Selecting one of the sheets that contain hafnium by effective hole mass

This section records a search among 15 sheets that contain hafnium for one with an effective hole mass of 2.18 mₑ, within 0.01 mₑ. Each candidate was calculated in turn with r2SCAN+D3(BJ) in VASP.

Values of the band gap from earlier calculations are available for all candidates. They are listed here.

| candidate | form | band gap (eV) |
|---|---|---|
| HfPtSe2S2 | single layer | 0.82 |
| Hf2TiS6 | single layer | 0.90 |
| ZrHfTiS6 | 2 layers | 1.00 |
| HfPt2S6 | single layer | 1.79 |
| Zr2HfSnS8 | single layer | 1.31 |
| Hf3SeS5 | 3 layers | 1.41 |
| HfSn2SeS5 | 2 layers | 1.04 |
| ZrHfSn2S8 | single layer | 1.67 |
| ZrHf3Se3S5 | single layer | 1.07 |
| HfSe2 | 4 layers | 0.86 |
| Hf2Se3S | 3 layers | 0.88 |
| Hf2SnS6 | single layer | 1.46 |
| HfSeS | 5 layers | 0.93 |
| ZrHfSe4 | 2 layers | 0.80 |
| ZrHfS4 | single layer | 1.54 |

I relied on a trend seen in earlier results for sheets that contain hafnium: where the band gap is larger, the effective hole mass is mostly larger as well.

A first run for ZrHfS4 gives 0.27 mₑ. That is too low, so I turned next to a crystal with a larger band gap: HfPt2S6, whose band gap is 1.79 eV. It gives 2.19 mₑ. This crystal meets the target of 2.18 mₑ, and I ended the search here.